The task is to find the strain along [010] under uniaxial stress at which AlGaO3 (C2/m) has a band gap of 2.99 eV, to within 0.01 eV. The band gap is calculated with PBE in VASP. The available settings are -3, -1.5, 0, +1.5 and +3 %, and no other values can be run.

The search begins with a run at 0 %, which gives 3.12 eV.

The value is above the target. With only one run, the direction is not yet known, so we try -3 % as well and obtain 3.24 eV.

The linear estimate from the last two runs is about +3.2 %. The closest setting we can use is +3 %, and there the result is 2.99 eV.

The search is therefore complete after three runs, with the result within the tolerance.